The volume per atom of crystals of space group Cm and the choice of one crystal to match a target

Using r2SCAN+D3(BJ) in VASP 6.6.1, we calculated the volume per atom of one candidate at a time, looking among 11 crystals of space group Cm for a value of 23.95 Å³ within 0.20 Å³. The known mean atomic mass of each candidate is given below.

\begin{tabular}{lr}
\hline
candidate & mean atomic mass (u) \\
\hline
In6Se5S & 93 \\
Al6Se5S & 49 \\
Ga6Se5S & 70 \\
Ga2InTeSe2 & 90 \\
Mg4I5Br3 & 81 \\
Zr4TeSe4S3 & 75 \\
GaIn3Se3S & 85 \\
ZrSn3Se7S & 86 \\
Ga6Te2Se3S & 79 \\
Sn3Se2S4 & 71 \\
Ga4Te2SeS & 81 \\
\hline
\end{tabular}

Among crystals of space group Cm, earlier results showed that the volume per atom was mostly larger where the mean atomic mass was higher. The search followed this trend. The first candidate was Ga4Te2SeS, whose volume per atom came out as 26.64 Å³. The last value exceeded the target, so Ga6Se5S, with its lower mean atomic mass of 70 u, was calculated next, giving 23.99 Å³. The result was within the tolerance of the target, which identified this crystal as the one sought.